The aim here is to find the number of layers at which the electron affinity of MoTe2 (P6_3/mmc) reaches 3.31 eV within 0.02 eV, using HSE06@PBE calculations in GPAW. The calculations start from structures that had already been relaxed with rev-vdW-DF2. Runs are available at 1, 2, 3 and 4 layers and at no other settings, which means the setting in question can only be one of these.

Starting at 2 layers, the calculation gives 3.54 eV. Since the value is too high and one run cannot indicate the direction, a second calculation is carried out at 3 layers, with a result of 3.62 eV. The previous step moved away from the target, so the calculation is repeated at 1 layer, on the other side, giving 3.32 eV. That is close enough to 3.31 eV to fall within the tolerance, and no further runs were needed.

Taken together, the runs described above are summarized below in the order of their execution.

```
layers  electron affinity (eV)
2                         3.54
3                         3.62
1                         3.32
```